**How biaxial strain in the (010) plane controls the density of Li3PO4 (Pnma)**

Goal of this search: a density of 2.388 g/cm³ for Li3PO4 (Pnma), with a tolerance of 0.004 g/cm³. The setting varied is biaxial strain in the (010) plane. Calculations use PBEsol in the unnamed plane-wave code. For this search, the available settings are 0, +1, +2 and +3 %. Values in between cannot be calculated.

Run one is at 0 %. It yields 2.446 g/cm³. Here the result is too high. It is known that stretching a crystal usually lowers its density. Following this, we try +2 %. It yields 2.390 g/cm³. This is within the tolerance. The search ends.